### Screening of crystals of four elements for a target volume per atom

Of 16 crystals of four elements, one is sought whose volume per atom comes to 28.30 Å³, within 0.80 Å³. Each candidate is calculated in turn with r2SCAN in VASP.

The mean atomic mass of the candidates, known in advance, is listed below.

```
candidate             mean atomic mass (u)
TaAlCuPt (F-43m)                    116.64
TaNb5C3N3 (P-62m)                    60.29
ZnCdTeSe (P3m1)                      96.09
CaMgNF (I-4m2)                       24.35
Cs4SnPb3Br12 (Im-3m)                111.54
Sc2FeRuO6 (R3)                       34.28
Cd5PbSe3S3 (Cm)                      91.86
Cs2AgPCl6 (Fm-3m)                    61.74
CsRbPt3S4 (Cmmm)                    103.54
VW3Si7Ge (Cm)                        72.64
Al2InP2N (Imm2)                      40.79
CdPbSeS (I-4m2)                     107.66
NaGaTeSe (P4mm)                      74.82
Ga2InBi2As (I-4m2)                  124.52
Co6Pd2Si7Ge (Pm)                     52.23
CrW2MoN4 (P3m1)                      71.46
```

Among crystals of four elements, a higher mean atomic mass has mostly gone with a larger volume per atom in earlier results, and the search uses this as a guide.

1. The search starts with Sc2FeRuO6, which gives 11.02 Å³.
2. Since the value lies below the target, ZnCdTeSe is chosen next for its higher mean atomic mass of 96.09 u. It yields 28.75 Å³.

This is the crystal that was looked for, and the search stops here.